At what biaxial strain in the (111) plane does the density of CeN (rock salt) come to 7.97 g/cm³, within a tolerance of 0.01 g/cm³? This is settled by calculations at the r2SCAN level in VASP. Calculations are, however, available only at -1, -0.5, 0, +0.5 and +1 %, so the answer must be drawn from these settings alone.

Starting at 0 %, one obtains 8.02 g/cm³. It is known that stretching a crystal usually lowers its density. As the result obtained so far is too high, the search moves accordingly to +1 %, where the value is 7.92 g/cm³. A linear estimate from the last two points places the target near +0.50 %, so the next run is at +0.5 %, the closest setting available. It gives 7.97 g/cm³. This falls within the tolerance, and the search concludes after three runs.